## A target substitution energy among antimony-doped crystals that contain oxygen

Which of the 12 antimony-doped crystals that contain oxygen has a substitution energy of 6.06 eV, within 0.30 eV? We calculate the substitution energy of one candidate after another with PBEsol in Quantum ESPRESSO 7.5. The following table gives the change in volume per atom of every candidate, as found in earlier calculations.

| candidate | crystal structure | defect | change in volume (%) |
|---|---|---|---|
| SiGeSn2O8 | Cmmm | Sb-doped, cell of 48 atoms | 2.55 |
| Zn2SiO4 | I-42d | Sb-doped, cell of 28 atoms | 5.14 |
| ZrSO | P2_13 | Sb-doped, cell of 24 atoms | 2.28 |
| Mg2ZnO3 | P-3m1 | Sb-doped, +1.2% biaxial strain in the (0001) plane, cell of 24 atoms | 4.48 |
| La2SeO2 | P-3m1 | Sb-doped, cell of 30 atoms | 1.76 |
| MgZnO2 | P4/mmm | Sb-doped, cell of 32 atoms | 6.06 |
| MgZn2O3 | P-3m1 | Sb-doped, +3% biaxial strain in the (0001) plane, cell of 24 atoms | 3.97 |
| ZrTiPb2O6 | P4mm | Sb-doped, cell of 30 atoms | 0.46 |
| CdSnO3 | R32 | Sb-doped, cell of 30 atoms | 0.94 |
| BaRuO3 | P6_3/mmc | Sb-doped, cell of 40 atoms | 2.04 |
| Ba2TaBiO6 | R-3 | Sb-doped, cell of 40 atoms | -0.17 |
| CrO2 | P4_2/mnm | Sb-doped, cell of 24 atoms | 3.90 |

Within antimony-doped crystals that contain oxygen, those with a larger change in volume per atom have in earlier results mostly shown a higher substitution energy, so the change in volume per atom serves as a guide when choosing among the candidates.

1. We start with Sb-doped Ba2TaBiO6 and obtain a substitution energy of 0.08 eV.
2. As this falls short, the next choice is Sb-doped CrO2, whose change in volume per atom of 3.90 % is larger, and its result is 1.86 eV.
3. That is too low, so the next candidate should have a larger change in volume per atom: Sb-doped MgZnO2, with 6.06 %, which gives 6.90 eV.
4. A straight line through the last two results puts the target at a change in volume per atom of about 5.70 %. Of the candidates left, Sb-doped Zn2SiO4 comes nearest with 5.14 %, and it gives 6.21 eV.

This is the crystal we were looking for, so the search ends here after four runs.